We want to find the pressure at which BP (zinc blende) has a volume per atom of 11.38 Å³, within 0.04 Å³. The runs are done with PBEsol in VASP. Keep in mind that calculations are available only at 0, 3, 6 and 12 GPa, so the answer has to be one of these settings.

The calculation at 0 GPa comes out at 11.55 Å³. So far the result is too high. Recall that pressure lowers the volume per atom. Following that, we try 3 GPa next and obtain 11.36 Å³. The target is met within the tolerance, and the search is complete.